The task is to find, among 11 crystals of space group P31m, one with a volume per atom of 21.6 Å³ within 1.0 Å³. Candidates are calculated one after another using PBE in the unnamed code. For every candidate, the mean atomic mass is already known and is given in the following table.

```
candidate,mean atomic mass (u)
Al5GaAs6,55
SbP3,54
AlB2P3,24
Be6S,12
Nb2PdSe5,86
Al2GaP3,36
Zn5CdSe6,76
Mg2ZnS3,35
Al3BiO3,48
Be5Te,29
YAl5N6,26
```

In earlier results for crystals of space group P31m, crystals with a higher mean atomic mass have usually had a larger volume per atom. The search makes use of this trend.

The search begins with Be5Te, for which the result is 13.6 Å³. The result is below the target, so we move to a crystal with a higher mean atomic mass. We choose Al3BiO3 (48 u), which gives 22.7 Å³. The value lies above the target, and the next choice is therefore Al2GaP3, with a lower mean atomic mass of 36 u. Its result is 20.9 Å³. That matches the target of 21.6 Å³ within the tolerance, and the search is complete after three runs.